Among 13 crystals of space group R3m that contain nitrogen, the aim was to find one with a minimum direct gap of 0.613 eV within 0.090 eV. The minimum direct gap was calculated for one candidate at a time with SCAN in VASP 6.6.1. These calculations were performed on structures previously relaxed with PBEsol. The search was guided by the known mean atomic mass of each candidate, given in the table below.

| candidate | mean atomic mass (u) |
|---|---|
| AgNO3 | 34.0 |
| GaInN2 | 53.1 |
| Sc2AlIn2N5 | 41.7 |
| Y2ScInN4 | 49.2 |
| YSc3In3N7 | 47.6 |
| Sc3GaIn3N7 | 46.2 |
| Y2Sc2InN5 | 45.3 |
| AlIn3N4 | 53.4 |
| AlBAsN | 31.7 |
| Sc4GaN5 | 32.0 |
| Sc2GaIn2N5 | 45.9 |
| AlBPN | 20.7 |
| Y4GaN5 | 49.5 |

Earlier results for crystals of space group R3m that contain nitrogen had shown a tendency for those with a higher mean atomic mass to have a smaller minimum direct gap, and the search made use of this.

For AgNO3, the first crystal calculated, the result was 2.501 eV. As the last result was too high, the search moved to a higher mean atomic mass and took AlIn3N4 (53.4 u), giving 0.394 eV. According to a linear estimate, the target corresponded to a mean atomic mass of about 51.4 u. The next candidate was GaInN2 (53.1 u), which gave 0.479 eV. The next candidate, Y4GaN5, was chosen for its lower mean atomic mass of 49.5 u, because the previous value was too low. It gave 1.660 eV. The search ended without a match. From the results obtained and the rule that guided the search, the mean atomic mass of the wanted crystal was expected to lie between 49.5 u and 53.1 u, but none of the untried candidates fell in that range. The closest result was that of GaInN2, at 0.479 eV.